Which of 13 crystals that contain silicon reaches a density of 6.5 g/cm³, to within 0.2 g/cm³? Candidates are calculated in turn with PBE in the unnamed plane-wave code. Each candidate comes with a known mean atomic mass, listed here.

| candidate | mean atomic mass (u) |
|---|---|
| Si5Ge (P4/mmm) | 35.51 |
| ZrSi3 (P6/mmm) | 43.87 |
| WSi2 (Pnnm) | 80.00 |
| Si2SnB3 (Imm2) | 34.55 |
| SiSn2 (P-6m2) | 88.50 |
| Si2Ge3 (P6/mmm) | 54.81 |
| Zn2SiN (P4/mmm) | 43.21 |
| ZnPt9Si6 (P1) | 124.35 |
| HfSi3 (Fm-3m) | 65.69 |
| AlSi2N (P4/mmm) | 24.29 |
| VSi2 (P6_422) | 35.70 |
| HfSi3O2 (Cmcm) | 49.12 |
| Si5Ge (P6_3mc) | 35.51 |

Within crystals that contain silicon, those with a higher mean atomic mass have mostly shown a higher density in earlier results, and the selection follows this rule.

1. The first candidate is Zn2SiN, with a density of 3.1 g/cm³.
2. Since the result falls short of the target, the next choice is WSi2, whose mean atomic mass of 80.00 u is higher. It yields 6.8 g/cm³.
3. Following a straight line through the two latest results, the target lies at a mean atomic mass near 77.02 u, so HfSi3 (65.69 u), the nearest remaining candidate, is tried and gives 6.5 g/cm³.

This crystal meets the target of 6.5 g/cm³, so the search ends after three runs.